Which of 9 crystals that contain rhenium has a mean nearest-neighbour distance of 2.5302 Å, within 0.0050 Å? We calculate the mean nearest-neighbour distance for one candidate at a time with PBE+D3(BJ) in GPAW. For all candidates, the mean atomic mass is available beforehand, as listed below.

| candidate | structure | mean atomic mass (u) |
|---|---|---|
| NbReS4 | P-6m2 | 67.9 |
| ReMo2SnS8 | P3m1 | 62.8 |
| ReMoSeS3 | P3m1 | 76.2 |
| TaReTe2S2 | P3m1 | 114.4 |
| ReSeS | P-1 | 99.1 |
| Re2TeS3 | P3m1 | 99.4 |
| ReW3Se4S4 | R3m | 98.5 |
| Ta3ReTe4S4 | Pm | 114.0 |
| ReTeSe | P3m1 | 130.9 |

The choice follows a trend in earlier results for crystals that contain rhenium: where the mean atomic mass is higher, the mean nearest-neighbour distance is mostly larger as well.

1. We start with Re2TeS3, which gives 2.4428 Å.
2. To bring the result up toward the target, we choose a higher mean atomic mass: ReTeSe with 130.9 u, giving 2.5956 Å.
3. The last two results suggest, by a linear estimate, a mean atomic mass of about 117.4 u, so the next candidate is TaReTe2S2 (114.4 u). Its result is 2.5328 Å.

After three runs, TaReTe2S2 reaches 2.5328 Å and so meets the target of 2.5302 Å.